Here we're looking for the biaxial strain in the (001) plane that gives SnPbTe2 (Pmma) a mean nearest-neighbour distance of 3.2382 Å, within 0.0010 Å. The calculations are done with PET-OMat-S in UPET. The runs are limited to -1, -0.5, 0, +0.5 and +1 %, with nothing in between.

We start at 0 % and get 3.2435 Å. The value so far is too high, and we know that stretching a crystal usually moves its atoms apart. That points us to -0.5 %, which gives 3.2386 Å. So we're within the tolerance, and that ends the search.